Finding the biaxial strain in the (110) plane that gives YN (rock salt) the wanted mean nearest-neighbour distance

This page tracks a search: what biaxial strain in the (110) plane brings the mean nearest-neighbour distance of YN (rock salt) to 2.421 Å, to within 0.003 Å? The calculations use MACE-MPA-0+D3(BJ) in MACE 0.3.16. Only -1.6, -0.8, 0, +0.8 and +1.6 % are available as settings for the runs.

We begin with 0 %, which gives 2.439 Å. The current value is too high. Physics tells us that stretching a crystal usually moves its atoms apart. On that basis we pick −0.8 % next and get 2.420 Å. This lies within the tolerance, so the search stops here after two runs.